Here we search for the strain along [110] under uniaxial stress that gives Sr2TiO4 (I4/mmm) a maximum zone-centre phonon frequency without LO shift of 559.8 cm⁻¹, within 1.0 cm⁻¹. Each run is a calculation with PBEsol in VASP. Only the settings 0, +1.5, +3 and +4.5 % can be used for the runs, so we have to pick from this list.

At 0 %, the first calculation gives 556.8 cm⁻¹. Here is what we know so far: the first run used the end of the range, and its value is too low. The remaining settings all lie on one side of it. Trying +3 % next, we get 566.5 cm⁻¹. If we draw a straight line through the last two results, it hits the target at about +0.9 %. We run the nearest available setting, +1.5 %, and get 561.6 cm⁻¹. The settings 0 % and +1.5 % are neighbours, and the target of 559.8 cm⁻¹ lies between their results, but neither result is within the tolerance. The closest is +1.5 %, with 561.6 cm⁻¹. A straight line between the two results reaches the target at about +0.9 %.